### Finding the strain along [0001] under uniaxial stress that gives NaCNO (R3m) its wanted volume per atom

We ask at which strain along [0001] under uniaxial stress the volume per atom of NaCNO (R3m) reaches 14.935 Å³, within 0.006 Å³, and answer this with calculations using PBE in VASP 6.6.1. We restrict the runs to 0, +0.8, +1.6 and +2.4 %, and no intermediate settings are computed.

Starting at +0.8 %, we find 14.904 Å³.
The current result is too low, and stretching a crystal usually gives it more volume. The next run therefore uses +2.4 % and yields 14.973 Å³.
Drawing a straight line through the two latest results puts the target near +1.52 %. At +1.6 %, the closest setting on offer, the result is 14.936 Å³.
The value now falls within the tolerance, which ends the search after three runs.